### Worked example: choosing among crystals that contain barium by formation energy

In this exercise we search among 9 crystals that contain barium for one whose formation energy is -1.8329 eV/atom within 0.1000 eV/atom. Each candidate is calculated in turn with PBE in CP2K.

The table below lists, for each candidate, the mean nearest-neighbour distance obtained in earlier calculations.

| candidate | mean nearest-neighbour distance (Å) |
|---|---|
| Ba2HfTiO6 (Amm2) | 2.1461 |
| BaSrZrNbO6 (F-43m) | 2.2326 |
| BaBiO3 (cubic perovskite) | 2.4110 |
| BaNaGaF6 (P312) | 2.0576 |
| BaSrPb2O6 (Imm2) | 2.2906 |
| BaMg4 (I4/mmm) | 3.2045 |
| BaNaHfBiO6 (F-43m) | 2.2527 |
| Ba2ZnTeO6 (Fm-3m) | 2.2054 |
| K2Ba3SrCa2 (R3m) | 4.2020 |

Earlier results give a useful hint here. For crystals that contain barium, a larger mean nearest-neighbour distance mostly goes together with a higher formation energy, so we can use the mean nearest-neighbour distance of each candidate to guide the choice. First we calculate BaNaHfBiO6 and obtain a formation energy of -2.1999 eV/atom. Since the result is too low, we choose BaBiO3, whose mean nearest-neighbour distance of 2.4110 Å is larger. The calculation gives -1.7488 eV/atom. We have therefore found the crystal we were looking for, after two runs in total.